Which pressure gives the wanted change in volume per atom for CoRuSi2 (P4/mmm)

Target: a change in volume per atom of -4.224 % for CoRuSi2 (P4/mmm), within 0.200 %. The setting to vary is the pressure. All runs use PBEsol in GPAW. Only 3, 6, 9 and 12 GPa can be used. Other settings are not available for runs.

At 6 GPa, the first calculation gives -2.236 %. Too high so far. To find the direction, the next run is at 9 GPa. The result is -3.266 %. A linear estimate from the last two runs points to about 11.8 GPa. The closest setting that can be used is 12 GPa. The result there is -4.244 %. The target is met. The search ends here, after three runs.